Here it is shown how the thickness of a film with (010) faces can be found at which the minimum direct gap of ZnCdTe2 (Cm) equals 2.85 eV to within 0.03 eV. Each run is a calculation with HSE06@PBE in GPAW. A different method, r2SCAN, had been used to relax the crystal structures before these calculations were made. Calculations can be run only at the following settings: 4.4, 6.6, 8.8 and 11.1 Å.

At 8.8 Å, the first run gives 2.29 eV.

So far the value is too low. One run is not enough to show which way to go, so the calculation is repeated at 4.4 Å, giving 2.86 eV. The target is therefore met within the tolerance, and the search ends here after two runs.